For Co2Cu3 (R-3m), the strain normal to the plane depends on the biaxial strain in the (0001) plane. This search finds the biaxial strain in the (0001) plane that gives a strain normal to the plane of 0.7 %, within 0.2 %. The calculations are done with MACE-MPA-0 in MACE 0.3.16. Runs are possible only at the following settings: -3, -1.5, +1.5 and +3 %.

Run one uses −3 %. It yields 1.7 %. The value so far is too high. Since a crystal that is stretched in a plane usually gets thinner across it, the next setting is taken from the side this points to. That setting is +1.5 %. It gives −0.8 %. The last two results define a straight line. This line meets the target at about −1.2 %. The next run uses the nearest setting, −1.5 %, and gives 0.8 %. The target of 0.7 % is reached within the tolerance. The search stops after three runs.